Among 10 crystals that contain tin, we look for a band gap of 2.89 eV within 0.10 eV. Candidates are run one after another with r2SCANh in VASP 6.6.1. All crystal structures used here come from an earlier relaxation with PBE. Known values of mean atomic mass for all candidates:

| candidate | structure | mean atomic mass (u) |
|---|---|---|
| SrSc2SnO6 | R32 | 39.2 |
| Si6SnPb | P-42m | 61.8 |
| ZnSnAs2 | I-42d | 83.5 |
| SrNbCrSnO6 | F-43m | 44.7 |
| SnSiO4 | P-42_1m | 35.1 |
| CeCuSnH | P-3m1 | 80.8 |
| MgZnSn2O6 | R3 | 42.3 |
| MgSnO3 | R32 | 38.2 |
| Si7Sn | I-42m | 39.4 |
| Si14GeSn | Amm2 | 36.5 |

The choice is guided by earlier results for crystals that contain tin: where the mean atomic mass is higher, the band gap is mostly smaller.

Starting from CeCuSnH, the calculated band gap is 0.54 eV.

Since the result falls short, the next pick has a lower mean atomic mass: SrNbCrSnO6 at 44.7 u, yielding 2.69 eV.

A linear estimate based on the last two results gives a mean atomic mass of about 41.3 u. Of the remaining crystals, MgZnSn2O6 is closest at 42.3 u, and its result is 3.05 eV.

In short, no crystal was found for the target of 2.89 eV after three runs. Judging by the results and the search rule, the mean atomic mass should lie between 42.3 u and 44.7 u, and no candidate left untried lies there. The closest so far is MgZnSn2O6's 3.05 eV.